Which biaxial strain in the (11-20) plane puts the mean nearest-neighbour distance of LiNbO2 (P6_3/mmc) where we want it

At what biaxial strain in the (11-20) plane does LiNbO2 (P6_3/mmc) reach a mean nearest-neighbour distance of 2.118 Å, to within 0.001 Å? Calculations with PBEsol in VASP 6.6.1 can settle this. The settings available are -0.5, 0, +0.5 and +1 %. No other values can be run.

The first run, at 0 %, gives 2.110 Å. At this point the result is too low. The physics helps here: stretching a crystal usually moves its atoms apart. So +0.5 % is the sensible next step, and it returns 2.114 Å. A linear estimate from the last two runs says about +1.00 %. So the next run is at +1 %, the nearest available, giving 2.118 Å. The result is within the tolerance around the target, which ends the search after three runs.